For Pb4Te2SeS (Pmm2), the biaxial strain in the (010) plane is varied until the minimum direct gap reaches 0.58 eV within 0.01 eV. All runs use r2SCAN in GPAW. Calculations can be performed at -1.6, -0.8, 0, +0.8 and +1.6 % only.

A first calculation at 0 % gives 0.66 eV.

The value is above the target, and the direction is not yet known. A second run is made at +0.8 %, giving 0.70 eV.

The linear estimate from the last two runs is about −1.60 %. The run at −1.6 %, the closest available setting, gives 0.53 eV.

The last two runs define a straight line that meets the target at about −0.89 %. The nearest possible setting, −0.8 %, yields 0.58 eV.

That lies within the tolerance, which ends the search.